For NbReTe2S2 (Pmn2_1), the aim is to find the biaxial strain in the (001) plane at which the mean nearest-neighbour distance becomes 2.5375 Å, within 0.0008 Å. This was done with rev-vdW-DF2, using VASP 6.6.1. I should say that runs are possible at -1.2, 0, +1.2 and +2.4 % and at nothing in between.

I started at 0 %, which gave 2.5389 Å. Up to now the value is too high. It is known that stretching a crystal usually moves its atoms apart. Following that, the search moves on to -1.2 %, where the result is 2.5350 Å. -1.2 % and 0 % are neighbouring settings, and the target of 2.5375 Å lies between their results, but neither comes within the tolerance. The closer of the two is 0 %, at 2.5389 Å. A straight line between the two results would reach 2.5375 Å at about -0.4 %.